# InSe (R3m): share of Se replaced by Pd required for a target lattice parameter c

At what share of Se replaced by Pd does the lattice parameter c of InSe (R3m) come to 23.699 Å, within 0.080 Å? This is settled by calculations with rev-vdW-DF2 in CP2K 2026.2. Runs could be performed at 0, 7.14, 12.5 and 25 % and at no other settings.

The first run, at 12.5 %, gives 24.050 Å. The value is too high, but one run cannot show the direction. A second run at 7.14 % gives 24.507 Å. The last step led away from the target, and the run at 25 %, on the other side, yields 23.730 Å. This is close enough to the target, and three runs suffice.